Goal: an ionisation energy of 8.588 eV, within 0.200 eV, among 14 films with (11-20) faces. One candidate per run, calculated with HSE06@PBE in GPAW 26.7.0. Structure relaxation was done separately, with PBE. Each candidate's band gap, as obtained in earlier calculations, is given here.

```
candidate        crystal structure   film  band gap (eV)
GaAlAs2(11-20)                P3m1  6.1 Å            1.6
AlSb(11-20)               wurtzite  4.4 Å            2.1
LiAlS2(11-20)                  R3m  9.5 Å            3.2
LuF3(11-20)                  P-3m1  3.9 Å            9.9
ZnCdSeS(11-20)                 R3m  6.1 Å            2.7
BaCaF4(11-20)                 R-3m  4.2 Å            7.7
NaS(11-20)                P6_3/mmc  4.5 Å            2.8
Y2Se2S(11-20)                P-6m2  8.8 Å            1.8
HfSiC2(11-20)                  R3m  8.3 Å            1.4
GaBP2(11-20)                  P3m1  3.5 Å            2.0
AlBN2(11-20)                   R3m  8.6 Å            3.8
Zn2SeS(11-20)                  R3m  4.0 Å            3.6
BaSrF4(11-20)                 R-3m  6.5 Å            7.2
Zn2CdTe3(11-20)               P3m1  6.7 Å            2.3
```

In earlier results on films with (11-20) faces, band gaps and ionisation energies mostly rise together, a larger band gap going with a higher ionisation energy. The search relies on this.

1. The first candidate is Zn2SeS(11-20), with an ionisation energy of 6.759 eV.
2. This is too low, so the next candidate has a larger band gap: BaSrF4(11-20), with 7.2 eV. It gives 7.970 eV.
3. The last two results give a linear estimate of about 9.0 eV for the band gap, so LuF3(11-20), at 9.9 eV, is next. It gives 11.759 eV.
4. From a straight line through the last two runs, the target lies near a band gap of 7.6 eV. BaCaF4(11-20) (7.7 eV) is nearest among the rest and gives 8.637 eV.

This crystal is the match, found after four runs.